### Which of the crystals that contain oxygen has the wanted density

We search 13 crystals that contain oxygen for one whose density equals 6.15 g/cm³ within 0.10 g/cm³. Each candidate in turn gets a calculation with SevenNet-l3i5+D3(BJ) in SevenNet. The following table shows the mean atomic mass, known in advance for every candidate.

| candidate | mean atomic mass (u) |
|---|---|
| HfZn4SiO8 (I-4) | 42.6 |
| Mg4Al6SO12 (I-43m) | 21.0 |
| LuNbSi2O8 (I-4m2) | 37.7 |
| Cr2CuAgO4 (C2/m) | 42.4 |
| La3YI4O4 (I4mm) | 89.8 |
| BaZrGe2O7 (Imma) | 44.2 |
| K2BaSnO4 (C2/m) | 49.8 |
| K3TaO8 (I-42m) | 35.5 |
| Si2SnO6 (C222) | 30.1 |
| ZrTiPb2O6 (P4/mmm) | 64.9 |
| BaZrSi2O7 (Imma) | 36.1 |
| MgHfO3 (P4mm) | 50.2 |
| ZrSi2GeO8 (Imm2) | 29.0 |

Earlier results for crystals that contain oxygen show that those with a higher mean atomic mass mostly have a higher density, and this guides the choice of the next candidate.

The first candidate, LuNbSi2O8, gives 5.72 g/cm³. The value falls short, so the search moves to a higher mean atomic mass. HfZn4SiO8, at 42.6 u, returns 5.59 g/cm³. The value for HfZn4SiO8 moves the wrong way. Clearly the mean atomic mass is not all that counts. A higher mean atomic mass should raise the value, so we try K2BaSnO4 (49.8 u) and find 4.76 g/cm³. K2BaSnO4 does not follow the rule of thumb: its result lies further from the target, so more than the mean atomic mass matters. Since the value is too low, we choose MgHfO3, with a higher mean atomic mass of 50.2 u. The calculation gives 6.10 g/cm³. So the search ends here, with the crystal it looks for.